## Search over thickness of a film with (100) faces for a target surface energy in GeO2 (rutile)

This section determines the thickness of a film with (100) faces that gives GeO2 (rutile) a surface energy of 1.089 J/m², within 0.004 J/m², from SevenNet-0+D3(BJ) calculations in SevenNet. The available settings are limited to 4.4, 6.6, 8.9 and 11.1 Å.

A first run at 11.1 Å gives a value of 1.169 J/m². The result at the extreme setting exceeds the target, which leaves settings on a single side. Of these, 6.6 Å is the next to run, and it returns 1.154 J/m². The last step went the right way but not far enough, so we continue to 4.4 Å. This gives 1.088 J/m². This lies within the tolerance of the target, and the search ends here.